We calculate the density of 15 crystals that contain oxygen one by one with SevenNet-0+D3(BJ) in SevenNet 0.13.0 until one reaches 5.60 g/cm³ within 0.10 g/cm³.

We already know the mean atomic mass of all candidates, as the following table shows.

```
candidate   structure  mean atomic mass (u)
BaSrZrHfO6   P4_2/mmc                 59.07
YScTa2O8           P2                 51.98
LuScSi2O7          C2                 35.28
AlGaO3           C2/m                 28.94
Sc3InO6            Pc                 34.57
ScTaO4           P2/c                 48.32
Li2V4O11         C2/m                 23.16
BaSrTi2O6      P4/mmm                 41.67
Al2SbAsO8        P222                 31.55
TiGeO4         Pmn2_1                 30.75
La2ScTaO7        Cmmm                 55.97
Cs2CdSe2O6       R-3m                 57.47
Ag2Si2O5           P2                 39.10
NaLiTaNbO6         Cm                 39.98
NaAsH4O5       P2_1/m                 16.54
```

The choice follows a trend from earlier results for crystals that contain oxygen: where the mean atomic mass is higher, the density is mostly higher.

1. We start with NaAsH4O5, which gives 2.65 g/cm³.
2. We are below the target and move to a higher mean atomic mass: BaSrTi2O6, at 41.67 u, yields 5.56 g/cm³.

The result identifies this crystal as the one sought, which completes the search.